**The pressure required for a prescribed lattice parameter a in Rb2WCl6 (Fm-3m)**

For Rb2WCl6 (Fm-3m), I determine with PBE calculations in VASP the pressure at which the lattice parameter a comes to 10.12 Å within 0.03 Å. Calculations were feasible at 0, 0.5, 1, 1.5 and 2 GPa and at no other setting.

A first calculation at 0.5 GPa results in 10.07 Å.

At this point my result was too low. It is known that pressure usually shortens the lattice parameters, so the next setting I chose was 0 GPa, and it yielded 10.20 Å.

Neither 0 GPa nor 0.5 GPa reaches 10.12 Å within the tolerance, although these neighbouring settings enclose it. I therefore report 0.5 GPa, whose result of 10.07 Å is the closest. From a linear interpolation between the two results, the target would be met at about 0.31 GPa.